**Screening crystals of space group C2/m that contain oxygen by electronic permittivity**

This memo tracks a search through 13 crystals of space group C2/m that contain oxygen for an electronic permittivity of 5.51, within 0.10. Each candidate is run separately with PBEsol in VASP 6.6.1.

Earlier calculations give the following minimum direct gap for each candidate.

| candidate | minimum direct gap (eV) |
|---|---|
| NaLiAl2O4 | 5.54 |
| Sr2PtTeO6 | 2.13 |
| Li2AlGaO4 | 5.01 |
| TaAlO4 | 4.43 |
| Ga2O3 | 2.23 |
| TiMoN2O2 | 1.58 |
| AlGa2Cu3O6 | 1.33 |
| Sr4SnPbO8 | 2.15 |
| MgV2O6 | 2.68 |
| Ta2CdO6 | 3.75 |
| Ba2BiSbO6 | 2.67 |
| La2YCu3O6 | 2.49 |
| Na2AlGaO4 | 4.03 |

Earlier results for crystals of space group C2/m that contain oxygen show that a larger minimum direct gap mostly goes with a lower electronic permittivity. We use that to guide the choice.

1. First up is TiMoN2O2, with an electronic permittivity of 10.02.
2. That is too high, so we move to a crystal with a larger minimum direct gap: TaAlO4, at 4.43 eV. It gives 3.93.
3. The straight line through the two most recent results hits the target at about 3.69 eV in minimum direct gap. Nearest remaining is Ta2CdO6, at 3.75 eV, giving 4.54.
4. From the last two runs, a linear estimate suggests a minimum direct gap near 2.67 eV. Ba2BiSbO6 is closest among the rest at 2.67 eV, and it comes out at 5.47.

That matches the target of 5.51, and the search ends with this crystal.